# Target density for GaSb (zinc blende): a search over strain along [111] under uniaxial stress

Using PBE in VASP 6.6.1, I look for the strain along [111] under uniaxial stress at which GaSb (zinc blende) reaches a density of 5.218 g/cm³, within 0.007 g/cm³. Available settings: 0, +1, +2 and +3 %. Calculations at other settings are not possible.

I start at +2 % and obtain 5.231 g/cm³. So far the result is too high. Because stretching a crystal usually lowers its density, the next run used +3 %. It gives 5.195 g/cm³. The search ends without a match. Results for +2 % and +3 %, adjacent settings, fall on either side of 5.218 g/cm³, and both are outside the tolerance. +2 % comes closest at 5.231 g/cm³. Interpolating linearly between them, I estimate the target setting at about +2.4 %.